**On the choice of thickness of a film with (11-20) faces that gives BeSe (wurtzite) a desired band gap**

Calculations with HSE03 in VASP are used to determine the thickness of a film with (11-20) faces at which BeSe (wurtzite) attains a band gap of 4.58 eV, to within 0.04 eV. All structures had first been relaxed with PBE, and the present calculations were carried out on these relaxed structures. The calculations, however, can be carried out only at the settings 3.7, 7.3, 11 and 14.6 Å, and the answer must therefore be sought among these values.

At 7.3 Å, the starting point, the result is 3.94 eV. Being too low, this calls for a change of setting, but its direction cannot be told from one run. A second run at 3.7 Å gives 4.56 eV. That is close enough to 4.58 eV, so no further run is needed.